## Finding the biaxial strain in the (001) plane that gives GaAlN2 (P-4m2) a target mean nearest-neighbour distance

Runs with LAK in VASP 6.6.1 are used to find the biaxial strain in the (001) plane at which the mean nearest-neighbour distance of GaAlN2 (P-4m2) equals 1.9324 Å within 0.0008 Å. Calculations are available only at the following settings: 0, +0.8, +1.6 and +2.4 %.

We start at 0 % and obtain 1.9171 Å. So far the result is too low. It is known that stretching a crystal usually moves its atoms apart. The search therefore continues with +0.8 % and obtains 1.9218 Å. Drawing a straight line through the last two results puts the target near +2.60 %. At the nearest setting, +2.4 %, the result is 1.9323 Å. That falls within the tolerance, which ends the search. It took three runs in total.